Goal of this workflow: a lattice parameter a of 5.45 Å (within 0.02 Å) for Ca (fcc), reached by adjusting the pressure. Each run is a MACE-MPA-0 calculation in MACE. The settings available for a run are 0, 1, 2 and 4 GPa, and nothing in between.

Our first setting is 0 GPa, which gives 5.54 Å.

Running 1 GPa next gives 5.44 Å. This setting was chosen because the value was too high and pressure usually shortens the lattice parameters.

This meets the target within the tolerance. The search took two runs in total.

Exactly 5.45 Å would correspond to about 0.90 GPa, going by interpolation between the runs.